# How the biaxial strain in the (001) plane sets the strain normal to the plane of Al2AsP (P-4m2)

Here we want to know what biaxial strain in the (001) plane brings the strain normal to the plane of Al2AsP (P-4m2) to 2.745 %, within a tolerance of 0.300 %. Each step is a calculation with GFN1-xTB using tblite 0.8.0. You cannot pick any value you like here. Runs are possible at -2.4, -1.2, +1.2 and +2.4 %, and at no other settings.

The first calculation, at +2.4 %, gives -2.754 %. So far the value is too low. Since a crystal that is stretched in a plane usually gets thinner across it, the next setting should lie on the side this points to, so we try -1.2 %. It gives 1.309 %. From the last two runs, a linear estimate puts the target at roughly -2.5 %. We take -2.4 %, the nearest available setting, and obtain 2.567 %. Here the result matches the target of 2.745 % within the tolerance, and the search ends.